Calculations with r2SCAN+D3(BJ) in GPAW are used to find the share of Sn replaced by Zr at which SnS2 (CdI2 type) has a density of 4.25 g/cm³, to within 0.03 g/cm³. The choice is limited to 0, 25, 50, 75 and 100 %, because runs were possible only at these settings.

Starting at 0 % gives a value of 4.42 g/cm³. With the first run at the limit of the range and its value too high, only the settings on the far side were left to try. 50 % came next and gave 4.09 g/cm³. The last two runs give a linear estimate of about 26 %. The nearest setting to this is 25 %, where the result is 4.25 g/cm³. The difference from the target is within the tolerance, and the search was complete after three runs.